Dependence of the band gap of Sr2HfTiO6 (P4/mmm) on the pressure

Which pressure brings the band gap of Sr2HfTiO6 (P4/mmm) to 2.47 eV, within 0.01 eV, was established by successive PBEsol calculations with VASP. Calculations are available only at 0, 4, 8 and 12 GPa, so the search is confined to these settings.

The search begins at 0 GPa, where the value is 2.42 eV. With the first run placed at one end of the range of settings and its result too low, the remaining candidates all lay on one side, and the following run, at 8 GPa, gave 2.51 eV. A straight line through the last two results reaches the target at about 4.4 GPa. The nearest available setting is 4 GPa, which gives 2.47 eV. That result falls within the tolerance, which brought the search to an end.

The complete series of runs, in the order in which it was carried out, is given in the following table.

```
pressure (GPa),band gap (eV)
0,2.42
8,2.51
4,2.47
```